# Searching crystals that contain indium for a given bulk modulus

The task in this entry is to find, among 16 crystals that contain indium, one whose bulk modulus is 181.1 GPa within 6.0 GPa. Each candidate is calculated separately with MACE-MPA-0 in MACE 0.3.16.

The volume per atom of each candidate is known from earlier calculations and is listed below.

```
candidate,structure,volume per atom (Å³)
InNi2AuSb,P3m1,17.5
Na5In3O4,I4/mmm,17.4
Zr4GaIn,P-6m2,21.2
Sc2GaInN4,I4/mmm,11.5
Al3InO6,R-3,9.8
Ga3InB2P6,C2,18.1
InNi2Sb,Pmn2_1,16.8
InCu9SnSb,P4mm,14.5
ThInIr,P-62m,22.9
Al2GaIn2As5,Cm,25.8
Na5InSe4,P2_1/m,27.1
LiInAg6O4,R-3m,18.6
ScAlIn2O6,P-6m2,12.3
In5As2P2N,R3m,25.4
InAuSb2,P3m1,32.9
GaIn2N3,P3m1,14.7
```

Earlier results for crystals that contain indium show that those with a larger volume per atom mostly have a lower bulk modulus, and I use this to guide the choice. For GaIn2N3, the first candidate, the result is 121.7 GPa. The value falls short of the target. Next comes Al3InO6, with a smaller volume per atom of 9.8 Å³, and it gives 206.2 GPa. On a straight line through the last two results the target lies at a volume per atom of about 11.3 Å³, so I go to Sc2GaInN4, which comes nearest among the rest at 11.5 Å³. It yields 184.3 GPa. This crystal meets the target of 181.1 GPa, so the search ends here.